Among 11 films with (11-20) faces, one with a surface energy of 0.162 J/m² is wanted, to within 0.040 J/m². The surface energy is obtained for each candidate in turn with PBE, using VASP 6.6.1. Earlier calculations provide the mean nearest-neighbour distance of every candidate, as listed in the following table.

| candidate | crystal structure | film | mean nearest-neighbour distance (Å) |
|---|---|---|---|
| AlInP2(11-20) | R3m | 8.1 Å | 2.40 |
| BaMgC2O6(11-20) | R-3m | 7.6 Å | 1.51 |
| Cd3TeSe2(11-20) | P3m1 | 4.5 Å | 2.64 |
| Ni2PtSi6(11-20) | P-3m1 | 7.9 Å | 2.36 |
| NiTe2(11-20) | CdI2 type | 9.7 Å | 2.51 |
| CsLaNF(11-20) | R3m | 5.8 Å | 2.45 |
| Sb(11-20) | R-3m | 6.6 Å | 2.81 |
| MgPbSeS(11-20) | R3m | 4.0 Å | 2.54 |
| TaNbN2(11-20) | P-6m2 | 5.9 Å | 2.11 |
| ScGaO3(11-20) | R3c | 5.2 Å | 1.95 |
| HgSnPN(11-20) | P3m1 | 7.9 Å | 2.19 |

Previous work on films with (11-20) faces shows that a larger mean nearest-neighbour distance usually goes with a lower surface energy. Within films with (11-20) faces, this serves as a guide when choosing which candidate to calculate.

The first calculation, for NiTe2(11-20), yields 0.518 J/m². This is too high, so the next candidate has a larger mean nearest-neighbour distance: Cd3TeSe2(11-20), with 2.64 Å. It gives 0.178 J/m². The crystal sought has therefore been found, after two runs.